# Search over pressure for a target volume per atom in Ge2TeSe (R-3m)

The aim here is to find the pressure at which the volume per atom of Ge2TeSe (R-3m) reaches 22.96 Å³ within 0.03 Å³, using PET-OMAD-S calculations in UPET 0.3.1. Runs are available at 0, 0.5, 1 and 1.5 GPa and at no other settings, which means the setting in question can only be one of these.

Starting at 0 GPa, the calculation gives 23.57 Å³. It is known that pressure lowers the volume per atom. With the current value too high, this pointed the search toward 1 GPa, and the run there gave 23.15 Å³. A straight line through the last two runs reaches the target at about 1.45 GPa, so the nearest available setting, 1.5 GPa, is taken next and gives 22.96 Å³. Since the value is within the tolerance, the search ends at this run, having used three runs in total.

For reference, the runs discussed so far are listed below in chronological order.

```
pressure (GPa)  volume per atom (Å³)
0                              23.57
1                              23.15
1.5                            22.96
```